At which share of S replaced by Te does the maximum gap near the Fermi level of AlAgS2 (P3m1) reach 1.857 eV, within 0.020 eV? This is answered here by calculations with rSCAN in VASP. Before these calculations, the structures had been relaxed with another method, HSE06. For this question, results exist at 0, 2.78, 5.56 and 12.5 % only.

We begin at 2.78 %, where the calculation gives 1.906 eV. That lies too high. To learn which way the value moves, a second run is made at 12.5 %. It gives 1.488 eV. The results at 2.78 % and 12.5 % bracket the target. A run at 5.56 %, in between, gives 1.849 eV. At 5.56 % the result, 1.849 eV, lies close enough to 1.857 eV, and the search ends after three runs.